## Finding a crystal with a chosen formation energy among crystals that contain hafnium

The aim is to find which of 14 crystals that contain hafnium has a formation energy of -3.7228 eV/atom, within 0.1000 eV/atom. The formation energy is calculated for one candidate at a time with r2SCAN in VASP.

Values of mean nearest-neighbour distance from earlier calculations are collected for all candidates in the following table.

```
candidate    structure  mean nearest-neighbour distance (Å)
Zr3HfRe8          P3m1                                2.741
ZrHfSn2O6       P4/mmm                                2.227
Zr3Hf4N7          R-3m                                2.250
HfTi3Si4Ge4         C2                                2.574
Hf3GeO8          Pm-3m                                2.131
SrHfO3            R-3c                                2.166
ZrHf2GeO8         C2/m                                1.974
Hf3Mo3C2N4        P3m1                                2.214
HfV4N5            I4/m                                1.988
HfNb5B4           P4/m                                2.224
Zr3HfSe8         P-43m                                2.668
Zr2HfGeO8         Amm2                                1.957
HfTi2W3N6         P3m1                                2.174
ZrHfTiAlN         Amm2                                2.305
```

The choice was guided by earlier results for crystals that contain hafnium, among which those with a larger mean nearest-neighbour distance mostly also have a higher formation energy.

1. The first calculation, for Zr3HfSe8, gives -1.2817 eV/atom.
2. Too high, so a crystal with a smaller mean nearest-neighbour distance is tried: SrHfO3, at 2.166 Å, which gives -3.7466 eV/atom.

This crystal meets the target within the tolerance, which ended the search after two runs.